## A search over crystals that contain titanium for a given volume per atom

The task is to pick out, from 16 crystals that contain titanium, a crystal whose volume per atom is 13.56 Å³ within 0.20 Å³. Each candidate is calculated in turn with CHGNet 0.3.0, using the chgnet package.

Below, each candidate is listed with its mean atomic mass, which was known beforehand.

```
candidate              mean atomic mass (u)
ZrHfTiSiO8 (I-4m2)                       39
NaTiBrN (R3m)                            41
TiIrO4 (I-4m2)                           51
Ti3SiO8 (Cmmm)                           25
Ti3O (P312)                              40
Ti2ZnNiO6 (R3)                           32
ZrTi3NbN5 (I4mm)                         40
TiZn3NiSiO8 (R3m)                        33
HfTiSi2 (P2_1/c)                         71
HfTi3O8 (C2/m)                           38
TiCrCN (Cm)                              31
BaTiSnPbO6 (P4_2/mmc)                    61
MgTiO3 (Imma)                            24
TiAl4Cu (Amm2)                           37
ZrHfTi2O8 (P-1)                          41
TiFe3O6 (R3)                             31
```

What helps here is that, for crystals that contain titanium, earlier results show a higher mean atomic mass mostly going with a larger volume per atom. I picked candidates on that basis. Starting with TiFe3O6, the result was 10.71 Å³. That is too low, so the next candidate has a higher mean atomic mass: TiIrO4, with 51 u. It gave 12.04 Å³. Since the result is below the target, I moved to a higher mean atomic mass and took BaTiSnPbO6 (61 u), which gave 13.57 Å³. That matches the target of 13.56 Å³ within the tolerance, so this is the crystal I was looking for. It took three runs to find it.